To find the biaxial strain in the (001) plane at which CaMnBiAs (I4/mmm) attains a mean nearest-neighbour distance of 2.90 Å, within 0.01 Å, we performed a series of PBE calculations with the unnamed code. Since runs are possible only at 0, +1.5, +3 and +4.5 %, the answer is restricted to these values.

An initial calculation at 0 % yields 2.87 Å. It is known that stretching a crystal usually moves its atoms apart. As the current result was too low, this pointed to +3 % as the next setting, and the run there gave 2.92 Å.

The straight line defined by the last two results crosses the target at approximately +1.8 %, so the next run was made at +1.5 %, the nearest available setting. It yields 2.90 Å. The result is thus within the tolerance, and the search concluded after three runs in total.